### Hunting for a particular Young's modulus among crystals of space group Amm2 that contain copper

We look for a crystal with a Young's modulus of 195 GPa, within 5 GPa, among 12 crystals of space group Amm2 that contain copper, calculating one candidate after another with PET-OMat-S in UPET 0.3.1. Earlier calculations already give the volume per atom of each candidate, as the table below shows.

\begin{tabular}{lr}
\hline
candidate & volume per atom (Å³) \\
\hline
MgCuO2 & 11.17 \\
Hf2NiCu & 16.64 \\
Cu3Ag3Sn2 & 17.16 \\
GaCu4Ag2Sn & 15.26 \\
CoCu & 11.35 \\
Ni2CuAg3Sn2 & 16.36 \\
Al2CuRu & 13.45 \\
CuAuPt4Sn2 & 16.82 \\
Y4Mg2Ni2CuAg & 21.72 \\
Co7Cu3 & 11.12 \\
CuAuPd4Sn2 & 16.61 \\
Al3CoCuRu & 12.82 \\
\hline
\end{tabular}

For crystals of space group Amm2 that contain copper, past results indicate that the volume per atom and the Young's modulus tend to move in opposite directions. A larger volume per atom therefore points to a lower Young's modulus, which informs the next choice.

1. The first candidate is Ni2CuAg3Sn2, with a Young's modulus of 74 GPa.
2. The result falls short, pointing to a crystal with a smaller volume per atom. We take Co7Cu3, at 11.12 Å³, and obtain 192 GPa.

That settles it: this is the crystal that meets the target of 195 GPa.